Problem: at which biaxial strain in the (100) plane does the minimum direct gap of ZrSnPb2O6 (P4mm) reach 2.473 eV, within 0.006 eV? Calculations with PBEsol in VASP answer this. Only the following settings are available for calculation: -2.25, -1.5, -0.75 and 0 %.

Starting at 0 % gives 2.594 eV.

The first run used a setting at one end of the range, and its value was too high. Only settings on one side remain, so the next run uses −1.5 %. It gives 2.520 eV.

Fitting a straight line to the last two runs gives roughly −2.45 %. The closest setting is −2.25 %, where the value is 2.470 eV.

The deviation from the target 2.473 eV is within the tolerance. The search ends here.